Among 10 crystals that contain gallium, I looked for one with a formation energy of −0.571 eV/atom to within 0.040 eV/atom, running LDA in GPAW 26.7.0 on one candidate after the other. The table lists the volume per atom for each candidate, as obtained in earlier calculations.

| candidate | structure | volume per atom (Å³) |
|---|---|---|
| Al2GaAsP2 | P3m1 | 20.820 |
| GaBSbAs | P3m1 | 18.930 |
| GaTe | zinc blende | 32.883 |
| Li2GaPd | F-43m | 13.148 |
| YAlGa2N4 | Pm | 12.424 |
| Ga3AsP2 | Imm2 | 20.782 |
| Al2GaP3 | I-4m2 | 20.092 |
| GaInN2 | I-42d | 13.107 |
| Ga2TlP3 | I-4m2 | 21.919 |
| ZnAlGaS4 | I-4 | 19.750 |

For crystals that contain gallium, earlier results link a larger volume per atom to a higher formation energy in most cases. This is used to pick the next candidate.

The search begins with Al2GaAsP2, which gives −0.481 eV/atom. Too high. The next candidate is ZnAlGaS4, whose volume per atom is smaller at 19.750 Å³, and it gives −0.976 eV/atom. That is too low, so the next pick has a larger volume per atom: Ga3AsP2, with 20.782 Å³. It gives −0.359 eV/atom. The result is above the target, so I moved to a crystal with a smaller volume per atom, namely Al2GaP3 at 20.092 Å³. It gives −0.535 eV/atom. That is within the tolerance, so this crystal is the one being looked for.